Search among crystals of three elements for a specified band gap

Among 11 crystals of three elements, the one with a band gap of 1.16 eV, within 0.08 eV, was sought. The band gap was calculated for one candidate at a time with WC in Quantum ESPRESSO 7.5. Prior to these calculations, the structures were relaxed with PBEsol. The mean atomic mass of each candidate is already known and is listed below.

\begin{tabular}{lr}
\hline
candidate & mean atomic mass (u) \\
\hline
TiTa3N2 (P3m1) & 103.1 \\
GaInO3 (R-3) & 46.5 \\
Ga2InSb3 (I-4m2) & 103.3 \\
Hf2Pb3O7 (I4/mmm) & 90.9 \\
Fe3ReN (Pm-3m) & 73.6 \\
Si3Ge3N8 (C2) & 29.6 \\
HgSnS2 (P3m1) & 95.9 \\
HgPtS2 (P3m1) & 114.9 \\
ZnSnO3 (R3c) & 46.4 \\
Ni7Si2Ge2 (P3m1) & 55.7 \\
Ta3SnTe6 (P6\_3/mcm) & 142.7 \\
\hline
\end{tabular}

The selection was guided by earlier results for crystals of three elements, in which a higher mean atomic mass is mostly accompanied by a smaller band gap.

First, HgPtS2 was calculated, yielding a band gap of 0.65 eV. A crystal with a lower mean atomic mass was needed after this low value, and HgSnS2, at 95.9 u, was calculated, giving 0.21 eV. For HgSnS2, the value departed from the target, showing that the mean atomic mass is not all that matters. The search went on. As the value fell short of the target, Ni7Si2Ge2, whose mean atomic mass is lower at 55.7 u, was calculated next and gave 0.00 eV. The result for Ni7Si2Ge2 moved away from the target, contrary to the rule of thumb, so the mean atomic mass does not alone determine the outcome. The search was continued. As the value fell short of the target, Si3Ge3N8, whose mean atomic mass is lower at 29.6 u, was calculated next and gave 2.87 eV. By a linear estimate from the two latest results, the target corresponds to a mean atomic mass of about 45.2 u. The closest remaining candidate, ZnSnO3 at 46.4 u, yielded 1.18 eV. With this, the sought crystal was found after five runs in total.